This search asks which of 10 films that contain beryllium has a minimum direct gap of 2.666 eV to within 0.060 eV. Candidates are calculated one by one with PBE, using VASP 6.6.1.

Here are the mean nearest-neighbour distances of the candidates, from calculations done before.

| candidate | crystal structure | film | mean nearest-neighbour distance (Å) |
|---|---|---|---|
| Zn4BeSe5(100) | I-4m2 | 4.0 Å | 2.33 |
| CaBe2CS(11-20) | P3m1 | 6.9 Å | 1.92 |
| MgBe3O4(010) | Cm | 4.3 Å | 1.61 |
| MgBe2Pb2S5(100) | C2/m | 19.3 Å | 2.29 |
| LiBeP(100) | P4/nmm | 9.0 Å | 2.28 |
| ZnBeTeS(11-20) | R3m | 7.8 Å | 2.25 |
| ZnBeSe2(11-20) | P3m1 | 7.7 Å | 2.26 |
| BeTe(11-20) | wurtzite | 8.0 Å | 2.39 |
| ZnBeO2(110) | I-42d | 6.1 Å | 1.68 |
| BeSe(11-20) | – | 11 Å, Se at the surface | 2.20 |

In earlier results for films that contain beryllium, a larger mean nearest-neighbour distance usually came with a smaller minimum direct gap. The search makes use of this.

First we calculate Zn4BeSe5(100) and obtain 2.496 eV. That falls short. A crystal with a smaller mean nearest-neighbour distance is next, namely ZnBeSe2(11-20) at 2.26 Å, giving 2.656 eV. The search ends here, since this crystal is the one sought.